For CdAs2O6 (P-31m), I searched for the strain along [0001] under uniaxial stress that gives a volume per atom of 11.317 Å³ within 0.009 Å³, using calculations with PBEsol in VASP 6.6.1. The settings available to me were 0, +0.75, +1.5 and +2.25 %, and no others.

At +2.25 %, where I began, the value came out as 11.377 Å³.

The value so far was too high. Since stretching a crystal usually gives it more volume, I moved to +1.5 %, which gave 11.319 Å³. That is close enough to the target of 11.317 Å³, and the search ended after two runs.